# Screening of crystals that contain tantalum for a prescribed formation energy

Using VASP and optB88-vdW, the formation energy is calculated for candidates from a set of 10 crystals that contain tantalum, one at a time, until a value within 0.04 eV/atom of −1.15 eV/atom is found.

For each candidate, the volume per atom from earlier calculations is as follows.

```
candidate    structure  volume per atom (Å³)
TaNbW2            C2/c                16.944
TaZn2      cubic Laves                14.886
Ta3Rh            Pm-3n                17.180
TaP            WC type                16.058
TaVW2             Pmmm                15.891
Ta3B2C            Amm2                12.156
LuYZrTa           Pmm2                24.186
TiTaW2            P4mm                16.614
TaVN2           P4/mmm                 9.996
Ta3Rh       Cu3Au type                17.236
```

Earlier results for crystals that contain tantalum show that those with a larger volume per atom mostly have a higher formation energy. This guides the choice of candidates.

1. The first candidate is Ta3Rh (Pm-3n). Its formation energy is −0.31 eV/atom.
2. Since the value exceeds the target, the search moves to a smaller volume per atom. TaVN2, at 9.996 Å³, gives −1.14 eV/atom.

This is the crystal that was looked for. No further candidates are examined.